## GaAlAs2 (R3m): strain along [0001] under uniaxial stress required for a given transverse strain

This search determined the strain along [0001] under uniaxial stress at which the transverse strain of GaAlAs2 (R3m) equalled 1.2 % within 0.1 %, using CHGNet 0.3.0 in the chgnet package. The available settings were limited to -3, -1.5, +1.5 and +3 %, and no runs were made at other values.

The first run, at +3 %, gave -1.1 %. It was known that a crystal that is stretched in one direction usually shrinks across it. As the value was too low, -1.5 % was chosen next, and it gave 0.6 %. From the last two runs, a linear estimate placed the target at roughly -3.1 %. The nearest setting available was -3 %, which gave 1.2 %. The target of 1.2 % was thereby met within the tolerance, and the search ended after three runs.